## The band gap of crystals that contain gallium: a targeted search

Which of 15 crystals that contain gallium has a band gap of 2.0 eV, within 0.1 eV? The candidates are calculated one by one with r2SCAN in VASP 6.6.1.

Values of the mean nearest-neighbour distance, known from earlier calculations, are tabulated below for all candidates.

| candidate | structure | mean nearest-neighbour distance (Å) |
|---|---|---|
| Ga2PN | Pmc2_1 | 2.0739 |
| ScGa2InO6 | Imm2 | 1.9811 |
| Ga2HgS4 | I-4 | 2.3267 |
| Al5Ga3Sb8 | Cm | 2.6651 |
| GaIr | CsCl type | 2.6233 |
| GaIn5As6 | P31m | 2.5647 |
| SrGaAg2 | R-3m | 2.8278 |
| GaP | WC type | 2.5934 |
| LiGa2Ir | Heusler | 2.6108 |
| SrGaSnH | P3m1 | 2.1760 |
| Ga4AsP3 | I-42m | 2.3700 |
| ScNb2GaO8 | C222 | 1.9560 |
| Sc3Al3Ga2N8 | Cm | 2.0447 |
| Al3Ga3Sb2As3P | Cm | 2.4531 |
| GaInAsP | Pmn2_1 | 2.4291 |

For crystals that contain gallium, earlier results indicate that the band gap is mostly smaller where the mean nearest-neighbour distance is larger. The choice of the next candidate follows this. The first candidate is ScNb2GaO8, whose band gap comes out as 2.5 eV. The result lies above the target. Moving to a larger mean nearest-neighbour distance, the next candidate is Ga2PN, at 2.0739 Å, and it gives 0.6 eV. A straight line through the last two results puts the target at a mean nearest-neighbour distance of about 1.9870 Å. ScGa2InO6 comes nearest among those left, at 1.9811 Å. It gives 2.9 eV. A straight line through the last two results puts the target at a mean nearest-neighbour distance of about 2.0174 Å. Of those left, Sc3Al3Ga2N8 comes nearest (2.0447 Å), and it gives 1.9 eV. This crystal is the one looked for, and no further candidates need to be examined.